Candidates come from a set of 11 crystals of space group Pmm2, and PET-MAD-S 1.6+D3(BJ) calculations in UPET give the maximum zone-centre phonon frequency without LO shift of each in turn until one reaches 361.5 cm⁻¹, within 40.0 cm⁻¹.

For all candidates, the mean atomic mass is available beforehand, as listed below.

| candidate | mean atomic mass (u) |
|---|---|
| Ti2BrN2Cl | 40 |
| YAl2GaN4 | 34 |
| GaB7P4N4 | 20 |
| InB7P4N4 | 23 |
| Be2Cd2SeS3 | 52 |
| YSc3Ga2N6 | 37 |
| B4P3N | 19 |
| GaInAsP | 73 |
| Mg3HgSe2S2 | 62 |
| AlGaIn2Sb4 | 102 |
| Zr3HfO8 | 48 |

The search draws on earlier results for crystals of space group Pmm2, which show that a higher mean atomic mass mostly comes with a lower maximum zone-centre phonon frequency without LO shift.

1. We start with Ti2BrN2Cl, which gives 645.2 cm⁻¹.
2. This is too high, so the next candidate has a higher mean atomic mass: Mg3HgSe2S2, at 62 u. It gives 370.1 cm⁻¹.

This meets the target of 361.5 cm⁻¹, and the search stops after two runs.